**Finding a crystal with a chosen band gap among crystals that contain copper**

Which of 10 crystals that contain copper had a band gap of 1.151 eV, within 0.090 eV? To find out, we calculated the band gap of one candidate at a time, using G0W0@PBE in VASP 6.6.1. All structures had been relaxed with PBEsol before we ran the calculations described here. We already had the mean atomic mass of all candidates, as shown in the table below.

```
candidate,structure,mean atomic mass (u)
CuCSN,P6_3mc,30
Li2CuSb,F-43m,50
AlGaCu2O4,P-3m1,36
CuAgBr2,P-4m2,83
CuCl,rock salt,49
CuBiO2,P2_1/m,76
Cu2CN2,I4/mmm,33
CuBiC2O6,R-3,39
LaCuSeO,P4/nmm,74
ScAlCu2O4,P-3m1,33
```

Our choice was guided by earlier results for crystals that contain copper. In those, a higher mean atomic mass had mostly come with a smaller band gap. As the first candidate we took AlGaCu2O4. The result was 2.557 eV. Too high. We moved to a crystal with a higher mean atomic mass and chose LaCuSeO, at 74 u. Its result was 2.487 eV. This was too high, so next we chose a crystal with a higher mean atomic mass: CuAgBr2, whose mean atomic mass is 83 u. It gave 1.069 eV. This was the crystal we had been looking for, so the search stopped here.